### Crystals that contain scandium with a given band gap

This entry searches 9 crystals that contain scandium for a band gap of 4.314 eV within 0.100 eV. Each candidate is calculated in turn with r2SCAN in GPAW 26.7.0. For each candidate, the mean nearest-neighbour distance is known from earlier calculations:

| candidate | mean nearest-neighbour distance (Å) |
|---|---|
| ScCdAg2 (Heusler) | 2.9064 |
| ScTaO4 (Cmmm) | 1.9969 |
| LuSc3N (Pm-3m) | 2.5012 |
| Y2ScInN4 (I-4m2) | 2.3210 |
| RbScCdN2 (P-4m2) | 2.3940 |
| Li2ScSbS4 (C2/m) | 2.6373 |
| ScGaCu2 (Heusler) | 2.6609 |
| ScRh (CsCl type) | 2.7863 |
| YSc2InO6 (R3) | 2.0871 |

Within crystals that contain scandium, earlier data link a larger mean nearest-neighbour distance with a smaller band gap in most cases. This guides the choice, and the rule is not applied beyond crystals that contain scandium.

The search begins with Li2ScSbS4, whose band gap comes out at 1.325 eV.

The next candidate, YSc2InO6, has a smaller mean nearest-neighbour distance of 2.0871 Å and gives 4.349 eV.

This matches the target of 4.314 eV within the tolerance, so the crystal is the one looked for.